Screening point defects in crystals that contain zinc by substitution energy

The aim is to find, among 10 point defects in crystals that contain zinc, one with a substitution energy of 4.853 eV, give or take 0.200 eV. Candidates are calculated one by one with PBE in the unnamed plane-wave code. From previous calculations, the distance to the site's neighbours of every candidate is known. The table lists them.

```
candidate    crystal structure                      defect  mean distance to neighbours (Å)
Mg3Zn2O5                  R-3m  Cu-doped, cell of 40 atoms                            2.167
MgZn3Hg2S6                  Cm  Cd-doped, cell of 24 atoms                            2.532
Y2ZnPt                  P4/mmm  In-doped, cell of 32 atoms                            3.334
Zn2Cd2Te3Se                R3m   P-doped, cell of 32 atoms                            2.515
LaZnSbS                 P4/nmm  Sr-doped, cell of 32 atoms                            2.893
Mg4Zn3O7                  C2/m   F-doped, cell of 42 atoms                            2.284
InGaZnO4                   R3m   N-doped, cell of 28 atoms                            2.157
Zn2SeS                   P-4m2  Te-doped, cell of 32 atoms                            2.617
MgZn5O6                     Cm  Ag-doped, cell of 36 atoms                            2.240
MgZnCd2S2O2               Amm2   P-doped, cell of 32 atoms                            2.334
```

The choice is guided by a trend seen earlier for point defects in crystals that contain zinc: those with a larger distance to the site's neighbours tend to have a lower substitution energy.

First up is Te-doped Zn2SeS, which gives 0.886 eV. That is too low, so a crystal with a smaller distance to the site's neighbours is next: N-doped InGaZnO4, whose distance to the site's neighbours is 2.157 Å. It gives 4.890 eV. This is the crystal we were looking for, found after two runs.